### Searching crystals of space group P1 that contain oxygen for a crystal with a chosen band gap

One of 10 crystals of space group P1 that contain oxygen is wanted with a band gap of 1.0 eV, within 0.1 eV. Candidates are calculated one at a time with r2SCAN, using VASP.

For every candidate, the mean nearest-neighbour distance is known from previous calculations, as the following table shows.

```
candidate     mean nearest-neighbour distance (Å)
MgZn3Cd2O6                                 2.0031
SnO2                                       1.9408
Ta2SbAsO8                                  1.8966
Li4Al3GaO8                                 1.8189
SiGe3N4O2                                  1.7296
SiGeO4                                     1.6472
GeO2                                       1.7423
TaNbO5                                     1.9264
SiO2                                       1.6128
V4AlGaBi2O16                               1.8058
```

Earlier results for crystals of space group P1 that contain oxygen offer a useful guide: among them, a larger mean nearest-neighbour distance mostly goes with a smaller band gap. That pattern shapes the choice of which candidate to try.

For SiO2, the first crystal tried, the result is 6.5 eV. That is too high, so the next candidate should have a larger mean nearest-neighbour distance: SnO2, with 1.9408 Å. It gives 2.9 eV. The value lies above the target. A larger mean nearest-neighbour distance is needed, and MgZn3Cd2O6, with 2.0031 Å, gives 1.0 eV. That falls inside the tolerance, so this is the crystal the search set out to find.